This search varies the pressure for Cd3Pb3B2C2 (P-6m2) until its density of states near the Fermi level comes within 0.004 states/eV per atom of 0.334 states/eV per atom. Each run uses revPBE in SIESTA. The crystal structures come from an earlier relaxation with PBE. Runs are possible only at 0, 4, 8, 12 and 16 GPa.

At 0 GPa, the first result is 0.405 states/eV per atom. The first run uses the setting at one end of the range and gives a value that is too high. Only settings on one side remain, so 4 GPa comes next. It gives 0.373 states/eV per atom. A linear estimate places the target at about 8.9 GPa. Since 8 GPa is the nearest available setting, the next run uses it and gives 0.349 states/eV per atom. A straight line through the last two runs reaches the target near 10.5 GPa. The nearest available setting is 12 GPa, which gives 0.331 states/eV per atom. That is within the tolerance. The search ends after four runs.